Among 12 crystals that contain aluminium, the aim was to find one with a bulk modulus of 215.3 GPa within 5.0 GPa. The bulk modulus was calculated for one candidate at a time with HSE06 in the unnamed plane-wave code.

The volume per atom of each candidate, known from earlier calculations, is listed below.

| candidate | structure | volume per atom (Å³) |
|---|---|---|
| TaAl10W | P312 | 15.59 |
| NaZn2AlTe4 | I-42m | 31.51 |
| HfZn3AlGa2 | C2/m | 18.22 |
| Al4Co2RhRu | I4/mmm | 12.16 |
| Al3Rh5 | Cmmm | 13.37 |
| AlN | zinc blende | 10.40 |
| TaNbAl6 | P4/nmm | 15.70 |
| AlAgS2 | P3m1 | 18.39 |
| TiAl5Cu | P4/mmm | 15.80 |
| Al5Ru | Pmmm | 14.98 |
| AlCo2Ge2 | P-3m1 | 13.01 |
| Zr3Al3NiCu2 | P-62m | 16.32 |

For crystals that contain aluminium, previous results indicated that a larger volume per atom was mostly accompanied by a lower bulk modulus. This trend was used to choose the next candidate.

1. The initial candidate, TaNbAl6, gave a bulk modulus of 139.3 GPa.
2. The value was below the target. A crystal with a smaller volume per atom, AlN at 10.40 Å³, was calculated next and yielded 212.0 GPa.

This matched the target of 215.3 GPa within the tolerance, so this crystal was the one being looked for.